Sought is the share of Mg replaced by Zn at which Mg2Si (antifluorite) has a lattice parameter a of 6.29 Å, within 0.03 Å. Calculations with LDA in SIESTA are used. The settings available for runs are limited to 0, 25, 50, 87.5 and 100 %.

At 100 %, a value of 5.75 Å is obtained.

A result below the target was obtained at the very first setting, which lay at one end of the range. Only one direction was therefore left open, and 50 % was run next, giving 5.99 Å.

Since the target has not yet been reached in this direction, 25 % is taken next, with the result 6.16 Å.

Linear estimation from the last two runs gives about 6 %. The run is made at 0 %, the closest available, with the result 6.30 Å.

The search ends at 0 %, where 6.30 Å is obtained, meeting the target of 6.29 Å after four runs.